## Candidates from crystals of space group R-3m that contain sulfur with a prescribed maximum zone-centre phonon frequency without LO shift

We sought, among 12 crystals of space group R-3m that contain sulfur, a crystal with a maximum zone-centre phonon frequency without LO shift of 161.46 cm⁻¹, within 10.00 cm⁻¹. The maximum zone-centre phonon frequency without LO shift was calculated for one candidate at a time with PBEsol in the unnamed plane-wave code. The table below lists the candidates together with their mean atomic mass, which is known in advance.

| candidate | mean atomic mass (u) |
|---|---|
| SnPb6S7 | 113.31 |
| Pb8Te4SeS3 | 146.45 |
| Sn4TeS3 | 87.33 |
| Ta2CS | 101.49 |
| Y2Ni3S2 | 59.72 |
| Sn2Pb3S5 | 101.93 |
| ZnPbS2 | 84.17 |
| Mg3Sn2S2 | 53.49 |
| GeSnS2 | 63.86 |
| Ge8Te4SeS3 | 79.16 |
| Sn8Te4SeS3 | 102.20 |
| GaCuS2 | 49.35 |

Earlier results for crystals of space group R-3m that contain sulfur show that those with a higher mean atomic mass mostly have a lower maximum zone-centre phonon frequency without LO shift, and this trend was used to guide the choice of candidates.

1. The first candidate is GaCuS2, for which the maximum zone-centre phonon frequency without LO shift comes out at 434.75 cm⁻¹.
2. This is too high, so a crystal with a higher mean atomic mass was chosen next: Ta2CS, with a mean atomic mass of 101.49 u. It gives 713.36 cm⁻¹.
3. The calculation for Ta2CS runs counter to the rule of thumb, indicating that factors other than the mean atomic mass also play a role. As the result exceeds the target, we turned to SnPb6S7, whose mean atomic mass is higher (113.31 u). The calculated value is 234.07 cm⁻¹.
4. Being above the target, this result points to a higher mean atomic mass. Pb8Te4SeS3, with 146.45 u, was therefore calculated next and gives 162.10 cm⁻¹.

Its value matches the target of 161.46 cm⁻¹ within the tolerance, so this is the crystal being looked for.